Target: a Debye temperature of 264 K, within 20 K, among 15 crystals of space group P-4m2. Candidates were calculated one by one with MACE-MPA-0 in MACE 0.3.16. Each candidate's mean atomic mass, already known, is given below.

```
candidate    mean atomic mass (u)
ZrHfSn2O8                    52.9
B2AsP                        31.9
Ga3CuP2Te2                   73.7
NbSnC2                       58.9
In2SbAs                     106.6
AlIn2AuSb4                  117.6
Cs2K3CuTeO2                  67.4
MgHgS2                       72.3
Mn2NCl                       39.8
AlInB2N4                     27.4
AlIn2TlSb4                  118.5
Zn3CdO4                      46.6
VWC2                         64.7
Mg3CdCu8                     57.8
TiAlN2                       25.7
```

Earlier results for crystals of space group P-4m2 suggest that the Debye temperature is mostly lower where the mean atomic mass is higher, and the search uses this as a guide. The first candidate is TiAlN2, with a Debye temperature of 664 K. That is too high, so next is a crystal with a higher mean atomic mass: Ga3CuP2Te2, at 73.7 u. It gives 273 K. This meets the target of 264 K, so it is the crystal in question.